**Finding a target band gap among crystals that contain zirconium**

The task is to find, among 10 crystals that contain zirconium, one with a band gap of 2.530 eV, within 0.090 eV. Candidates are calculated one by one with HSE06@PBE in GPAW. Structures: relaxed first with PBE+D3(BJ), a separate method.

Known beforehand: the mean atomic mass of every candidate.

<table>
<tr><th>candidate</th><th>mean atomic mass (u)</th></tr>
<tr><td>Zr2Hf2Se5S3 (P3m1)</td><td>86</td></tr>
<tr><td>ZrHf2S6 (R-3)</td><td>71</td></tr>
<tr><td>ZrSiGe2O8 (Pmm2)</td><td>33</td></tr>
<tr><td>ZrS2 (P6_3mc)</td><td>52</td></tr>
<tr><td>ZrSnN2Cl2 (C2/m)</td><td>51</td></tr>
<tr><td>ZrSeS (P2/m)</td><td>67</td></tr>
<tr><td>Zr2SiGeO8 (Pmm2)</td><td>34</td></tr>
<tr><td>ZrHf4Se8S2 (P-3m1)</td><td>100</td></tr>
<tr><td>ZrS2 (I4_1/amd)</td><td>52</td></tr>
<tr><td>ZrHf2Se6 (R-3)</td><td>102</td></tr>
</table>

Earlier data on crystals that contain zirconium help here. Those with a higher mean atomic mass tend to have a smaller band gap. So the mean atomic mass points to the next candidate.

The first candidate is Zr2SiGeO8. Its band gap comes out at 3.113 eV. The result is above the target. So the next pick is ZrSnN2Cl2, with a higher mean atomic mass of 51 u. It gives 2.525 eV. The tolerance is met, so this is the crystal we wanted.